Matching a required band gap within a set of crystals that contain tin

A band gap of 1.08 eV, with a tolerance of 0.09 eV, is to be found among 11 crystals that contain tin. Each candidate is calculated separately with PBEsol in CP2K 2026.2. The structures used were not relaxed with the present method but had been relaxed earlier with PBE. For each candidate, the mean atomic mass is already available:

```
candidate,mean atomic mass (u)
Si4SnC5 (R3m),29
CuAg2Sn (Pmn2_1),99
ZnSnO3 (R-3),46
BaSn3Pb2O9 (P4/mmm),70
SnO2 (I4_1/amd),50
Si3Ge2SnN8 (Pm),33
ZrSiSnC (P3m1),63
Ba2SrSn3O9 (P-3m1),57
Si4GeSnN8 (Pm),30
SrZrIn3Sn3 (P4mm),110
Zn4SnS5 (I-4m2),54
```

Among crystals that contain tin, band gap mostly falls as mean atomic mass rises according to earlier results. This trend was used to pick the next candidate.

The search begins with BaSn3Pb2O9. Its band gap comes out as 0.54 eV. Too low a value is obtained, so the search moves to a lower mean atomic mass. Zn4SnS5, at 54 u, gives 0.92 eV. From a straight line through the two most recent results, a mean atomic mass of about 47 u is expected to meet the target. ZnSnO3, with 46 u, is nearest among those left and yields 1.11 eV. This crystal meets the tolerance and is the one that was looked for.